### Dependence of the strain normal to the plane of MgZn3O4 (Pmm2) on biaxial strain in the (001) plane

For MgZn3O4 (Pmm2), the biaxial strain in the (001) plane is sought at which the strain normal to the plane comes to 2.049 %, with a tolerance of 0.200 %. The runs are PBE calculations performed in VASP. Calculations can be carried out only at -1.5, -0.75, +0.75 and +1.5 %.

The initial run is made at +0.75 % and yields -1.129 %. The current value is too low. It is known that a crystal that is stretched in a plane usually gets thinner across it. The search therefore moves to -0.75 %, which yields 1.101 %.

Linear estimation from the last two results places the target near -1.39 %. The closest setting available is -1.5 %, where the value is 2.165 %. Since this is within the tolerance, the search terminates here, having required three runs.

All runs discussed in this section are summarised in the table below, in the order of execution.

| strain (%) | normal strain (%) |
|---|---|
| 0.75 | -1.129 |
| -0.75 | 1.101 |
| -1.5 | 2.165 |